To find the strain along [010] under uniaxial stress at which the density of GeSnO4 (Cmmm) is 6.536 g/cm³, within 0.008 g/cm³, I ran a series of calculations with PET-MAD-S 1.6 in UPET. Bear in mind that the calculations can be set up at -1.5, -0.75, 0, +0.75 and +1.5 % and at no other settings.

To begin with I tried 0 %, which gave 6.616 g/cm³. Since the value was too high and stretching a crystal usually lowers its density, the sensible next step was +1.5 %. It gave 6.534 g/cm³. Since this lies within the tolerance, the search was complete after two runs. Exactly 6.536 g/cm³ would lie at about +1.463 %, going by an interpolation between the runs.